The task is to determine the biaxial strain in the (0001) plane that brings the in-plane stress of Zr2MoN3 (P-3m1) to 3.0 GPa, allowing a deviation of 0.7 GPa. Each run is a PBEsol calculation in VASP. Consider only -2, -1, +1 and +2 %, since runs at any other setting are not possible here.

At -2 %, the calculation yields -7.3 GPa.
The current result is too low. It is known that more stretching needs more tensile stress. The search therefore moves to -1 %, which gives -3.5 GPa.
The line through the two most recent results meets the target at roughly +0.7 %. Rounded to an available setting, this is +1 %, giving 3.1 GPa.
This lies within the tolerance, and the search ends.